Using PBE in CP2K, runs on Mg2SiO4 (spinel) are made at several values of biaxial strain in the (001) plane until the minimum direct gap comes to 5.190 eV, within 0.020 eV. All calculations start from geometries relaxed with PBEsol. Calculations could be carried out only at the following settings: -3, -2, -1 and 0 %.

The series began at 0 %, with a result of 4.932 eV. Since the first run already sat at the end of the range and fell short of the target, the only settings left to test are on the opposite side. Setting −2 % was taken next and gave 5.137 eV. Since the last step did not go far enough, −3 % was tried next. The result was 5.228 eV. The target of 5.190 eV is bracketed by the results for −3 % and −2 %, which are neighbours among the available settings. Both miss the tolerance, so no setting is accepted. The result for −3 % is the closest, at 5.228 eV. By linear interpolation the target would be reached at about −2.6 %.